The search covers 14 crystals of three elements, with a target band gap of 2.9 eV and a tolerance of 0.2 eV. Calculations are made with PBE0 in VASP 6.6.1, one candidate at a time. The calculations were based on structures previously relaxed with PBE. The mean atomic mass, already known for each candidate, is listed below.

```
candidate,structure,mean atomic mass (u)
SiGeO4,C2,27
HfGe2N4,P2_1/m,54
NaHO,Cmcm,13
K5Sr2Sb3,I4/mmm,74
K3BiS4,Cmc2_1,57
LuScO3,P3m1,54
LaLuF6,P2/m,53
MgZnO2,P3m1,30
HfGe5N8,I-4,47
HfSi2O6,C222,37
ZrTiO4,P2_1/m,34
LiMnO2,Pmmn,23
CsAuF2,R-3m,92
HfSi3O8,C2/m,33
```

Among crystals of three elements, a higher mean atomic mass has mostly been found together with a smaller band gap in earlier calculations, and the search is guided accordingly.

First, ZrTiO4 is calculated. Its band gap is 5.2 eV.

Too high. A higher mean atomic mass is chosen next, that of K3BiS4 (57 u), which yields 2.9 eV.

The search among the crystals ends here, since this one fulfils the condition.